This search goes through 9 point defects in crystals that contain carbon until one reaches a substitution energy of 0.830 eV within 0.200 eV. Calculations use PET-MAD-S 1.6+D3(BJ) in UPET, one candidate at a time.

For each candidate, the change in volume per atom is already known from previous calculations:

| candidate | crystal structure | defect | change in volume (%) |
|---|---|---|---|
| ScAl3C3 | P6_3/mmc | Pb-doped, cell of 56 atoms | 1.9 |
| Si3SnC4 | P3m1 | Sb-doped, cell of 32 atoms | 2.7 |
| HfTiSi2C4 | P3m1 | In-doped, cell of 32 atoms | 2.7 |
| Si5Ge2SnC4 | R3 | Sb-doped, cell of 24 atoms | 2.6 |
| C | diamond | B-doped, cell of 54 atoms | 0.5 |
| Al2CS | R3m | N-doped, cell of 28 atoms | −1.2 |
| SiC | P6_3mc | B-doped, cell of 32 atoms | 1.4 |
| Si5Ge3C2 | C2 | Bi-doped, cell of 30 atoms | 2.6 |
| Si4SnC5 | P3m1 | N-doped, cell of 40 atoms | −0.5 |

In earlier results for point defects in crystals that contain carbon, the substitution energy is mostly higher where the change in volume per atom is larger. The search relies on this within these crystals.

We start with In-doped HfTiSi2C4. Its substitution energy comes out as 2.670 eV. Above the target, so the search turns to a smaller change in volume per atom. B-doped SiC, at 1.4 %, yields 2.111 eV. The result is above the target. We move to a smaller change in volume per atom and try B-doped C (0.5 %), which gives 0.739 eV. It is the crystal that was looked for, found after three runs.